The target is a density of 5.07 g/cm³ for TiV4Si3 (I4/mcm), with a tolerance of 0.02 g/cm³. The setting varied is the biaxial strain in the (001) plane. Each run uses r2SCAN in the unnamed plane-wave code. The set of possible settings was limited to -3, -1.5, 0, +1.5 and +3 %.

The first run, at -1.5 %, gives 5.38 g/cm³. The value obtained so far is too high. Since stretching a crystal usually lowers its density, the search moves to +1.5 %. This run gives 5.17 g/cm³. Fitting a straight line to the last two runs points to about +2.9 %. We take +3 % as the nearest option. The result is 5.06 g/cm³. The tolerance is met, and the search stops after three runs.